Which of 12 crystals that contain boron has a shear modulus of 147 GPa, within 5 GPa? The shear modulus is calculated for one candidate at a time with PET-MAD-S 1.6 in UPET. Previous calculations supply the volume per atom for all candidates. They are listed below.

| candidate | volume per atom (Å³) |
|---|---|
| InB3Sb4 (P-43m) | 21.911 |
| B6AsP5 (Cm) | 11.999 |
| CaB6 (Pm-3m) | 10.052 |
| AlIn2B3As6 (Cm) | 19.443 |
| B4SbAs2P (R3m) | 14.260 |
| GaIn2B3P3N3 (P31m) | 13.146 |
| Ti3VB4 (Pm) | 10.225 |
| GaBP2 (P3m1) | 15.730 |
| B2PN (R3m) | 8.829 |
| Al2BAsP2 (Imm2) | 18.192 |
| Al2B3As2P3 (Imm2) | 15.700 |
| AlGaBSb3 (P3m1) | 25.379 |

Among crystals that contain boron, a larger volume per atom has in earlier results mostly gone together with a lower shear modulus. The search draws on this tendency.

A first calculation for Al2B3As2P3 gives a shear modulus of 77 GPa.

The result falls short of the target. We therefore turn to B2PN, whose volume per atom of 8.829 Å³ is smaller. Its value is 164 GPa.

The last two results define a straight line. It reaches the target at a volume per atom of roughly 10.172 Å³, so Ti3VB4, at 10.225 Å³, is next. Its value is 169 GPa.

Against the rule of thumb, Ti3VB4 lies further from the target than before. The volume per atom is therefore not the only influence. The search goes on. The next candidate, GaIn2B3P3N3, has a larger volume per atom of 13.146 Å³, since the last result was too high. It gives 74 GPa.

Since the value is too low, the next candidate should have a smaller volume per atom. For B6AsP5 (11.999 Å³), the result is 150 GPa.

With this result the target is met within the tolerance. This crystal is the answer, and the search took five runs.